The task: among 10 crystals that contain lead, find one whose formation energy is -1.68 eV/atom, within 0.05 eV/atom. We run PBE in GPAW for one crystal at a time.

We do not need to calculate the mean atomic mass. It is known for all candidates:

```
candidate,structure,mean atomic mass (u)
Zn3PbTeSe2S,Pm,90.1
PbZrO3,Amm2,69.3
TaRuGePbO6,F-43m,65.8
NbSnPb2O6,P4/mmm,72.2
Na2CoPbO4,C2/m,47.0
SnPbO3,P4/mbm,74.8
SnPbSe2,P4/mmm,121.0
TaPb2SbO6,P4/mmm,81.3
NiPb2,Pnnm,157.7
TaPb2BiO6,Amm2,90.0
```

Earlier results for crystals that contain lead show that those with a higher mean atomic mass mostly have a higher formation energy. We use this to guide the choice. First candidate: TaPb2SbO6. Its formation energy is -1.56 eV/atom. That is too high. So next we pick a crystal with a lower mean atomic mass: NbSnPb2O6, at 72.2 u. It gives -1.65 eV/atom. That is close enough to -1.68 eV/atom. This crystal is the one we wanted.